Calculations with HSE06 in VASP 6.6.1 serve to locate the biaxial strain in the (001) plane at which ZnO (zinc blende) reaches a band gap of 2.314 eV, within 0.005 eV. All calculations start from structures previously relaxed with PBEsol. The available settings were limited to 0, +0.75, +1.5 and +2.25 %.

The first run, at 0 %, gives 2.388 eV. Starting at the edge of the range produced a result that was too high. The search therefore continues on the one remaining side with +0.75 %, for which the calculation gives 2.350 eV.

Linear estimation from the last two runs gives about +1.46 %. At +1.5 %, the closest setting available, the result is 2.315 eV. This is within the tolerance, and the search ends after three runs.